Finding the share of Sc replaced by Y that gives ScN (rock salt) a chosen mean nearest-neighbour distance

We want the share of Sc replaced by Y at which ScN (rock salt) has a mean nearest-neighbour distance of 2.4489 Å. A deviation of up to 0.0100 Å is acceptable. The calculations use PET-MAD-S 1.6 in UPET 0.3.1. Runs are available only at 0, 25, 50, 75 and 100 %.

The first run, at 50 %, gives 2.3556 Å.
The value lies below the target. One point does not fix the direction. So we try 75 % next, which gives 2.4103 Å.
Fitting a straight line to the last two runs gives about 93 %. So the next run is at 100 %. It gives 2.4536 Å.
This falls within the tolerance. No further runs are needed.